A series of PET-OMat-S calculations in UPET was undertaken to establish the biaxial strain in the (001) plane at which the maximum zone-centre phonon frequency without LO shift of Th3Ge2 (P4/mbm) lies within 0.2 cm⁻¹ of 179.6 cm⁻¹. The runs are restricted to -2.25, -1.5, -0.75 and 0 %, and no other settings are available.

The initial run was made at 0 % and produced 171.7 cm⁻¹. The starting setting was the most extreme one available. Its value fell short of the target. Settings on the far side do not exist, so the search moved the other way. With -1.5 %, the value is 180.2 cm⁻¹. Since the target falls between the values obtained at -1.5 % and 0 %, an intermediate setting, -0.75 %, was chosen next. The result was 179.6 cm⁻¹. This lies within the tolerance of the target, and the search is concluded after three runs.